Task: find the biaxial strain in the (0001) plane at which the volume per atom of ZnCdSeS (P3m1) reaches 24.48 Å³, within 0.03 Å³. Calculations with r2SCAN in VASP 6.6.1 answer this. At -0.75, 0, +0.75 and +1.5 % a run is possible, and at no other setting.

A first calculation at 0 % returns 24.03 Å³. The value so far is too low. Since stretching a crystal usually gives it more volume, the next setting is +1.5 %. It gives 24.48 Å³. Here the search ends, since the result is within the tolerance.